For BaSnSO2 (P4/mmm), the pressure is varied until the lattice parameter c equals 4.94 Å within 0.01 Å. Each run uses PBEsol in Quantum ESPRESSO. Only the settings 0, 1.5, 3 and 6 GPa are accessible to the calculations.

At 0 GPa, the first calculation yields 4.97 Å. The current value is too high. Since pressure usually shortens the lattice parameters, the next run moves to 3 GPa, which gives 4.91 Å.

Fitting a straight line to the last two results puts the target near 1.5 GPa. The run is made at 1.5 GPa, the nearest available setting, and gives 4.94 Å. The value is within the tolerance. The search ends.